Aim: to find which of 8 crystals of space group Imm2 has a band gap of 2.430 eV, within 0.100 eV. The band gap is calculated with BLYP in SIESTA 5.4.2, one candidate at a time. The crystal structures had been relaxed beforehand with r2SCAN. Below is the known mean atomic mass of every candidate.

```
candidate     mean atomic mass (u)
NaNO2                        17.25
HfSi2PbO8                    47.49
MgZn3CdSe5                   72.77
HfSi2SnO8                    40.11
Mg2Zn3O5                     32.47
HfWSi2O8                     45.54
Ti2Cr2CuAgS8                 44.83
ZrHfSi2O8                    37.82
```

For crystals of space group Imm2, previous results show that the band gap is mostly smaller where the mean atomic mass is higher. The next candidate is chosen with this in mind. First to be calculated is HfWSi2O8, with 0.238 eV. This is too low, so a crystal with a lower mean atomic mass is taken next: Mg2Zn3O5, with 32.47 u. It gives 1.901 eV. The result falls short of the target. The next candidate therefore has a lower mean atomic mass: NaNO2 (17.25 u), which gives 2.416 eV. The crystal sought has thus been found, and the search is complete.